I look for the biaxial strain in the (110) plane at which the Fermi velocity of Li2GaPt (F-43m) comes to 8.87 ×10⁵ m/s, within 0.02 ×10⁵ m/s, using PBEsol in VASP. I can give results for -3, -1.5, 0, +1.5 and +3 % only, since these are the settings at which runs are possible.

Starting at 0 %, I get 8.70 ×10⁵ m/s.

As the value is too low and one run leaves the direction open, my second run is at -3 %, with 8.88 ×10⁵ m/s.

This is within the tolerance, so I stopped after two runs.

Between the runs, interpolation gives about -2.83 % for exactly 8.87 ×10⁵ m/s.